Which of 14 crystals that contain zirconium had a band gap of 4.254 eV, within 0.200 eV? To find out, we calculated the band gap of one candidate at a time, using PBEsol in the unnamed plane-wave code. For each candidate, the mean nearest-neighbour distance was available from earlier calculations, and we gathered these values into the table below.

```
candidate,structure,mean nearest-neighbour distance (Å)
ZrHf3O8,Cmmm,2.1835
Ba2ZrSnO6,Fm-3m,2.2423
Ca2ZrSnO6,Pmm2,2.0702
ZrO2,P4_2/nmc,2.0737
ZrHfO4,Pmmn,2.0675
ZrSi4C5,P3m1,1.9185
ZrHfNbN3,P3m1,2.2215
ZrHf3In4N8,I4mm,2.2668
ZrInN2,P4/nmm,2.2784
Ba2ZrSnO6,P4/mmm,2.2407
Sc2ZrN3,P-3m1,2.2406
Zr2TiSnO8,Pmma,2.0296
Ba2ZrTiS6,Fm-3m,2.6000
ZrHfIn2N4,Imma,2.2703
```

We used a trend seen in earlier results for crystals that contain zirconium: those with a larger mean nearest-neighbour distance mostly had a smaller band gap. This guided which candidate we picked.

Our first calculation was for ZrO2, which gave 3.997 eV. We were below the target. Following the rule of thumb, we tried ZrHfO4, whose mean nearest-neighbour distance of 2.0675 Å is smaller. The result was 4.171 eV. Since this matched the target of 4.254 eV closely enough, we had found the crystal we wanted.